For 10 crystals that contain cobalt, the formation energy is computed one by one with PBEsol using GPAW, until a value of -0.1886 eV/atom within 0.0200 eV/atom is found.

Earlier calculations have given the mean nearest-neighbour distance for every candidate. These values are collected below.

\begin{tabular}{lr}
\hline
candidate & mean nearest-neighbour distance (Å) \\
\hline
TaCo6Mo (P-6m2) & 2.460 \\
LuYCo6B4 (P6/mmm) & 2.188 \\
TiNbAl2Co4 (Pmm2) & 2.478 \\
Al2CoNi (P4/mmm) & 2.469 \\
ZnCoSi2As2 (R3m) & 2.422 \\
CoMoSi4 (R-3m) & 2.311 \\
Fe2CoPd (Pmmm) & 2.501 \\
CoNiPt2Si2 (R3m) & 2.319 \\
Co2PtRh (P3m1) & 2.536 \\
GaFe2Co3 (P4/mmm) & 2.434 \\
\hline
\end{tabular}

Among crystals that contain cobalt, those with a larger mean nearest-neighbour distance have mostly been found to have a higher formation energy as well. The choice is guided accordingly.

The first candidate is GaFe2Co3, and its formation energy comes out as -0.1360 eV/atom.

The value exceeds the target. Next, ZnCoSi2As2 is chosen for its smaller mean nearest-neighbour distance (2.422 Å), and 0.0316 eV/atom is obtained.

For ZnCoSi2As2, the rule of thumb fails, as the result departs from the target. Other factors besides the mean nearest-neighbour distance must play a part, and the search proceeds. As the value lies above the target, CoNiPt2Si2 is selected, having a smaller mean nearest-neighbour distance of 2.319 Å. It gives -0.1942 eV/atom.

The target, -0.1886 eV/atom, is met by this crystal, which is therefore the one sought.